The task is to find the biaxial strain in the (001) plane at which the mean nearest-neighbour distance of ZrHfN2 (P4/mmm) reaches 2.2735 Å, within 0.0020 Å. Calculations with SevenNet-l3i5 in SevenNet answer this. Calculations are available only at 0, +1, +2 and +3 %.

The search starts at 0 %. The result is 2.2858 Å. A value that is too high came from the first run. That run used a setting at the end of the range. The remaining candidates all lie on one side. +1 % comes next. The result is 2.2733 Å. The tolerance is met. The search took two runs in total.